We search for the pressure that brings the density of CaS (rock salt) to 2.80 g/cm³. The tolerance is 0.01 g/cm³. All runs use PBE+D3(BJ) in CP2K. Calculations can be done for 0, 1.5, 3 and 6 GPa and for no other setting.

A run at 0 GPa comes first. It gives 2.68 g/cm³. The value so far is too low. We know that pressure raises the density. This points to 1.5 GPa as the next setting. It gives 2.74 g/cm³. By a linear estimate, the target lies at about 3.0 GPa. The next run is at 3 GPa, the nearest available setting. It yields 2.80 g/cm³. This result meets the target. The search stops after three runs.